The aim is to find the biaxial strain in the (001) plane at which the mean nearest-neighbour distance of ZrHfN (Pm) reaches 2.229 Å, within 0.002 Å. Calculations with PBEsol in VASP 6.6.1 answer this. Only the settings -1.5, -0.75, 0, +0.75 and +1.5 % were available for the runs.

A first calculation at 0 % returns 2.223 Å. The result so far is too low. It is known that stretching a crystal usually moves its atoms apart. The next run therefore uses +1.5 %. It gives 2.240 Å. The last two runs suggest, on a straight line, a setting of about +0.53 %. The closest available choice is +0.75 %, which gives 2.233 Å. Neither 0 % nor +0.75 % gives a result within the tolerance. Their results lie on opposite sides of the target of 2.229 Å. The closest value is 2.233 Å, from +0.75 %. Linear interpolation between them gives approximately +0.45 %.